Here we have 12 crystals of space group Fd-3m, and we want the one whose density is 5.3 g/cm³, give or take 0.3 g/cm³. The density of each candidate gets calculated with PBE in the unnamed code, one after the other.

The table gives the mean atomic mass for all the candidates, known beforehand.

\begin{tabular}{lr}
\hline
candidate & mean atomic mass (u) \\
\hline
BeS & 20.54 \\
RbIr & 138.84 \\
CuRu & 82.31 \\
Tl2H & 136.59 \\
MgF2 & 20.77 \\
Be2H3 & 4.21 \\
AlSn & 72.85 \\
Sn4Se & 110.76 \\
GaB & 40.27 \\
SiO2 & 20.03 \\
KIr & 115.66 \\
InSe & 96.90 \\
\hline
\end{tabular}

We can lean on earlier results here. For crystals of space group Fd-3m, a higher mean atomic mass mostly comes with a higher density. First up is CuRu, at 10.4 g/cm³. That is too high, so a crystal with a lower mean atomic mass comes next: SiO2, with a mean atomic mass of 20.03 u. It gives 1.9 g/cm³. From a straight line through the last two results, we'd want a mean atomic mass around 44.94 u. That points to GaB (40.27 u), with a result of 5.2 g/cm³. So this is the crystal we were looking for.